PBE calculations in VASP locate the biaxial strain in the (001) plane that gives Si2GeN4 (Imma) a volume per atom of 8.75 Å³, within 0.01 Å³. The available runs cover -2.4, -1.6, -0.8 and 0 % and no settings in between.

Starting at −0.8 %, the result is 8.93 Å³. The current result is too high, and stretching a crystal usually gives it more volume. The search therefore tries −1.6 % next and obtains 8.84 Å³. From the last two runs, a linear estimate gives about −2.40 %. The closest setting is −2.4 %, and it gives 8.75 Å³. This is close enough to 8.75 Å³ to meet the tolerance, so no further runs follow.